### Pressure as a control on the effective hole mass of ZrSnPb2O6 (R3m)

Using LDA in VASP, we look for the pressure that brings the effective hole mass of ZrSnPb2O6 (R3m) to 0.68 mₑ, within 0.01 mₑ. Here the calculation accepts only a few settings, namely 0, 2.5, 5 and 7.5 GPa.

Our first setting is 2.5 GPa. It gives 0.76 mₑ. Too high. With only one run we lack a direction, so we calculate at 5 GPa and find 0.71 mₑ.

If we draw a straight line through the last two results, it hits the target near 6.5 GPa. At 7.5 GPa, the nearest setting, we obtain 0.68 mₑ. With this value inside the tolerance, the search is complete after three runs.